The target is a shear modulus of 68 GPa, within 3 GPa, among 14 crystals with the half-Heusler structure. We evaluate the candidates singly with r2SCAN in VASP 6.6.1. From earlier calculations, the mean nearest-neighbour distance of each candidate is known:

```
candidate  mean nearest-neighbour distance (Å)
HfPdSi                                    2.61
SnNF                                      2.25
MnPtSb                                    2.69
HfNiSn                                    2.63
TiNiSn                                    2.56
TaFeSb                                    2.56
NbCoSi                                    2.42
VNiSi                                     2.36
NbFeP                                     2.39
PtIrSi                                    2.44
ZrNiSn                                    2.65
GdNiBi                                    2.81
ScPtSb                                    2.75
YCdPd                                     2.87
```

Earlier results for crystals with the half-Heusler structure show that those with a larger mean nearest-neighbour distance mostly have a lower shear modulus. This guides the choice of candidates.

Our first calculation, on YCdPd, returns 19 GPa. Too low. The next candidate, TiNiSn, has a smaller mean nearest-neighbour distance (2.56 Å) and yields 76 GPa. A linear estimate from the last two results suggests a mean nearest-neighbour distance of about 2.60 Å. Among those left, HfPdSi is closest with 2.61 Å. Its result is 67 GPa. The search therefore ends with this crystal after three runs.